### Finding a crystal with a given density among crystals of four elements

Which of 12 crystals of four elements has a density of 5.930 g/cm³, within 0.070 g/cm³? I calculate the density with rigid-ion Morse in LAMMPS, one candidate at a time. The table below lists the mean atomic mass of each candidate, which is already known.

| candidate | mean atomic mass (u) |
|---|---|
| SiGeSn2O8 (Pm) | 39 |
| TiSiSn2O8 (P-1) | 37 |
| Zr2SiSnO8 (P-1) | 38 |
| SrZrAl2O6 (I-42m) | 33 |
| Ba3ZrTi2O9 (Cmmm) | 50 |
| Al2SiGeO7 (Cm) | 24 |
| TiNi4GeO8 (F-43m) | 35 |
| Ba2TiSnO6 (P4/mmm) | 54 |
| Ba3SrZr2O8 (Amm2) | 58 |
| SrCaTi2O6 (P4/mmm) | 32 |
| Zr2GeSnO8 (Cmm2) | 42 |
| Sc2ZnGeO6 (P-6m2) | 32 |

The choice follows what earlier results show for crystals of four elements, namely that the density tends to rise with the mean atomic mass.

For Zr2SiSnO8, the first candidate, the density comes out as 5.549 g/cm³. Since this falls short, the next candidate should have a higher mean atomic mass. I choose Zr2GeSnO8, at 42 u, and get 5.936 g/cm³. This is the crystal I was looking for, so the search ends here.